### Finding the biaxial strain in the (001) plane at which HfTiN (Cmmm) reaches a given mean nearest-neighbour distance

The task is to determine the biaxial strain in the (001) plane that brings the mean nearest-neighbour distance of HfTiN (Cmmm) to 2.137 Å, allowing a deviation of 0.003 Å. Each run is a PBEsol calculation in VASP. Consider only -1.5, 0, +1.5 and +3 %, since runs at any other setting are not possible here.

The run at 0 % returns 2.119 Å. With the value too low, the next setting is chosen on the side indicated by the fact that stretching a crystal usually moves its atoms apart. This is +1.5 %, and the result is 2.135 Å. The value is accepted. In total, two runs were made.